## The change in volume per atom of lead-doped crystals that contain nitrogen: a search for a target value

Our question: which of 10 lead-doped crystals that contain nitrogen has a change in volume per atom of 1.0 %, within 0.1 %? We calculate the change in volume per atom for one candidate at a time, with MACE-MPA-0+D3(BJ) in MACE.

The table below lists the distance to the site's neighbours for each candidate. These values come from earlier calculations.

\begin{tabular}{lrrr}
\hline
candidate & crystal structure & defect & mean distance to neighbours (Å) \\
\hline
Al2In3As4N & R3m & Pb-doped, cell of 30 atoms & 2.715 \\
Zn2GaNO2 & Cmc2\_1 & Pb-doped, cell of 36 atoms & 2.263 \\
InAlN2 & P3m1 & Pb-doped, cell of 36 atoms & 2.203 \\
Y2Sc3In2N7 & Imm2 & Pb-doped, cell of 28 atoms & 2.458 \\
GaN & zinc blende & Pb-doped, cell of 54 atoms & 2.165 \\
ScGaN2 & R-3m & Pb-doped, cell of 28 atoms & 2.321 \\
ScAl2InN4 & I-4 & Pb-doped, −1\% biaxial strain in the (001) plane, cell of 32 atoms & 2.231 \\
Ga6AsN5 & P31m & Pb-doped, cell of 36 atoms & 2.291 \\
GaInN2 & R3m & Pb-doped, cell of 28 atoms & 2.295 \\
Li16Nb2N8O & R-3 & Pb-doped, cell of 27 atoms & 2.778 \\
\hline
\end{tabular}

We can use a trend seen in lead-doped crystals that contain nitrogen. Those with a larger distance to the site's neighbours mostly have a larger change in volume per atom. Our first calculation is for Pb-doped Li16Nb2N8O. It gives 16.8 %. Since the value exceeds the target, the next candidate should have a smaller distance to the site's neighbours. This is Pb-doped InAlN2, at 2.203 Å, which yields 1.0 %. This crystal meets the target, 1.0 %, and we stop after two runs.